### Screening crystals of two elements for a chosen electronic permittivity

The task: find, among 12 crystals of two elements, a crystal whose electronic permittivity is 5.591 within 0.200. We run PBE+D3 in VASP, one candidate at a time.

Earlier calculations provide the band gap for every candidate, listed in the following table.

```
candidate    structure  band gap (eV)
BeCl2        CdI2 type            5.8
AlN          rock salt            4.6
AlN           wurtzite            4.2
CdF2          fluorite            2.9
BaS          rock salt            2.2
AlP        zinc blende            1.6
MgTe          wurtzite            2.5
SrF2          fluorite            6.8
MgF2          fluorite            6.3
NaBr         rock salt            4.2
GaP        zinc blende            1.6
BeCl2             Ibam            6.5
```

We can use what is known for crystals of two elements. In earlier results, those with a larger band gap mostly had a lower electronic permittivity, so that is how we pick.

1. The first candidate is BeCl2 (CdI2 type), and its electronic permittivity comes out as 3.503.
2. Too low, which points to a smaller band gap. AlN (wurtzite), at 4.2 eV, gives 4.515.
3. A linear estimate through the last two points suggests a band gap near 2.5 eV. MgTe, with 2.5 eV, is the nearest candidate left, and it gives 5.490.

This is the crystal we were after, found after three runs.